Calculations with LDA in GPAW 26.7.0 were performed for one candidate at a time, to identify which of 11 crystals of space group R-3m has a minimum direct gap of 0.799 eV within 0.100 eV.

Known values of the mean atomic mass for the candidates are as follows.

```
candidate  mean atomic mass (u)
CsYS2                      71.5
RbScS2                     48.6
KYS2                       48.0
AlAuS2                     72.0
NaBiSe2                    97.5
Ag2ICl                     94.5
B4C                        11.1
Sr2PCl                     60.4
RbYS2                      59.6
NaYF4                      31.3
CaCN2                      20.0
```

Within crystals of space group R-3m, earlier results link a higher mean atomic mass to a smaller minimum direct gap in most cases. The candidates were chosen on this basis. The search starts with KYS2, which gives 2.727 eV. The result is too high. The next candidate, AlAuS2, has a higher mean atomic mass (72.0 u) and gives 1.913 eV. Too high. Moving to a higher mean atomic mass, the next candidate is Ag2ICl (94.5 u), which yields 0.227 eV. The search was stopped after three runs. According to the results so far and the rule used to select candidates, the sought crystal should have a mean atomic mass in the range 72.0 u to 94.5 u. No untried candidate lies in this range, and the closest value obtained was 0.227 eV, for Ag2ICl.